Finding the biaxial strain in the (001) plane that gives ZnBi (Pbca) the wanted mean nearest-neighbour distance

Using VASP with PBEsol, I searched for the biaxial strain in the (001) plane at which the mean nearest-neighbour distance of ZnBi (Pbca) comes to 2.6913 Å, within 0.0007 Å. Calculations were possible at -0.8, 0, +0.8 and +1.6 %, and at no other settings.

Run 1 at 0 % comes out at 2.6860 Å. The value so far is too low. Since stretching a crystal usually moves its atoms apart, the next run goes to +1.6 %, which gives 2.6956 Å. The last two runs, joined by a straight line, hit the target at roughly +0.88 %. +0.8 % is the nearest setting I can use, and it gives 2.6909 Å. This one is inside the tolerance, and the search ends with three runs.